Among 13 films that contain titanium, the search is for a crystal with a density of states near the Fermi level of 0.64 states/eV per atom, allowing 0.05 states/eV per atom. Each candidate's density of states near the Fermi level is computed in turn with LDA in VASP. For each candidate, the mean nearest-neighbour distance is already known from previous calculations:

| candidate | crystal structure | film | mean nearest-neighbour distance (Å) |
|---|---|---|---|
| TiO(010) | C2/m | 6.1 Å | 1.98 |
| TiAu4(110) | I4/m | 4.5 Å | 2.69 |
| Ti2Ag(001) | – | 12 Å, Ti at the surface | 2.79 |
| Ti2RhRu(110) | – | 9 Å, Rh at the surface | 2.57 |
| Ti3Sn(0001) | P6_3/mmc | 9.4 Å | 2.74 |
| Ti2CN(11-20) | R-3m | 6.0 Å | 1.99 |
| TiN(001) | rock salt | 14.6 Å | 2.05 |
| Hf3TiC4(11-20) | R-3m | 6.4 Å | 2.09 |
| Ti3Pb(0001) | P6_3/mmc | 4.7 Å | 2.70 |
| TiAl2Ru3(110) | – | 12 Å, Ti at the surface | 2.53 |
| TiTaAl4(100) | P2/m | 12.1 Å | 2.68 |
| MgTiB4(11-20) | P6/mmm | 6.0 Å | 1.89 |
| TiTaNbMo3(010) | Cmm2 | 9.1 Å | 2.68 |

The choice of candidates is guided by a trend seen in earlier results for films that contain titanium, in which a larger mean nearest-neighbour distance is mostly accompanied by a higher density of states near the Fermi level.

Beginning with Ti2Ag(001), the density of states near the Fermi level is found to be 1.59 states/eV per atom. With the value above the target, Hf3TiC4(11-20) is chosen for its smaller mean nearest-neighbour distance of 2.09 Å. Its result is 0.25 states/eV per atom. The last result lies below the target, which points to a crystal with a larger mean nearest-neighbour distance. TiAl2Ru3(110), at 2.53 Å, produces 0.63 states/eV per atom. This is the crystal the search was meant to find, and it took three runs to reach it.